## Finding a crystal with a given bulk modulus among crystals of space group Fm-3m that contain bismuth

Which of 8 crystals of space group Fm-3m that contain bismuth has a bulk modulus of 31.5 GPa, within 5.0 GPa? To answer this, PBEsol calculations are run in GPAW 26.7.0 on one candidate after another.

Earlier calculations give the formation energy for each candidate, as shown in the following table.

| candidate | formation energy (eV/atom) |
|---|---|
| Ba2BiPO6 | −2.207 |
| Li3Bi | −0.567 |
| Rb3Bi | −0.337 |
| K2NbBiO6 | −1.896 |
| CsKBi2O6 | −1.098 |
| Ba2BiAsO6 | −2.008 |
| Na3Bi | −0.380 |
| K3Bi | −0.372 |

Earlier results suggest a useful rule for crystals of space group Fm-3m that contain bismuth: where the formation energy is higher, the bulk modulus is mostly lower. The search followed this rule in choosing candidates.

The first candidate is K3Bi, and its bulk modulus comes out as 13.5 GPa. Since the result lies below the target, the next candidate should have a lower formation energy. This is Li3Bi, with −0.567 eV/atom, and its calculation gives 30.2 GPa. This crystal is therefore the one that was sought, found after two runs.